Among crystals that contain aluminium: a crystal with a target formation energy

Here, 14 crystals that contain aluminium are candidates. One of them should have a formation energy of -0.49 eV/atom, within 0.05 eV/atom. The candidates are calculated one by one with PBE, using VASP 6.6.1.

Values of mean nearest-neighbour distance from earlier calculations are available for all candidates. They are shown here.

| candidate | structure | mean nearest-neighbour distance (Å) |
|---|---|---|
| Al2Mo2CN3 | P3m1 | 2.12 |
| AlGaIn2As4 | Cm | 2.53 |
| YScAl3N5 | Imm2 | 2.09 |
| Al7Rh3WMo | P312 | 2.64 |
| AlGa6InN8 | P-42m | 1.96 |
| KTaAlBiO6 | P4mm | 2.08 |
| HfAl4C4 | P-3m1 | 2.04 |
| AlFeBi2O6 | P4/mmm | 2.06 |
| AlCoNiRu | F-43m | 2.52 |
| Al3Sb2As | P3m1 | 2.59 |
| AlFe2Mo | I4/mmm | 2.54 |
| Al6NiRu | P-6m2 | 2.49 |
| Al5Sb2P3 | R3m | 2.44 |
| Al3Ga2As2P3 | Imm2 | 2.40 |

Earlier results are available for crystals that contain aluminium. They show that those with a larger mean nearest-neighbour distance mostly have a higher formation energy, and the candidates are chosen accordingly.

For AlFeBi2O6, taken first, a formation energy of -1.52 eV/atom is found. The value is too low. The next candidate, Al5Sb2P3, has a larger mean nearest-neighbour distance (2.44 Å). For it, -0.36 eV/atom is obtained. A linear estimate points to a mean nearest-neighbour distance of about 2.40 Å. Among the remaining crystals, Al3Ga2As2P3 is closest (2.40 Å). For it, -0.49 eV/atom is found. This is the crystal that was looked for, and the search ends.